Selecting among crystals that contain aluminium by volume per atom

The aim is to find, among 13 crystals that contain aluminium, a crystal whose volume per atom comes to 26.955 Å³ within 0.600 Å³. The volume per atom of one candidate at a time is calculated with r2SCAN in VASP.

The known mean atomic masses of the candidates are given in the table that follows.

| candidate | mean atomic mass (u) |
|---|---|
| AlGaIn2As2P2 (Cmm2) | 67.27 |
| Al10WMo (P312) | 45.80 |
| NaMgAlS3 (C2/c) | 28.41 |
| Al3Ga2In2P7 (I-4m2) | 47.63 |
| AlGa2In2As4P (Cm) | 72.67 |
| AlP (rock salt) | 28.98 |
| AlCuTe2 (Pmn2_1) | 86.43 |
| HfAl (P4/mmm) | 102.74 |
| Al2GaN3 (I4/mmm) | 27.62 |
| Ba2TaAlO6 (P4/mmm) | 57.86 |
| Al3NiAg (P3m1) | 49.50 |
| Al2B3As5 (R3m) | 46.10 |
| AlGaCu2Te4 (Pc) | 91.77 |

Since earlier results for crystals that contain aluminium show that those with a higher mean atomic mass mostly also have a larger volume per atom, the mean atomic mass served as a guide in choosing the next candidate.

1. A first calculation, for Al10WMo, returns 15.084 Å³.
2. The result is too low. A crystal with a higher mean atomic mass is chosen next, namely AlGaCu2Te4, with 91.77 u, and the calculation gives 27.372 Å³.

This crystal is the one that was looked for, and the search stopped here.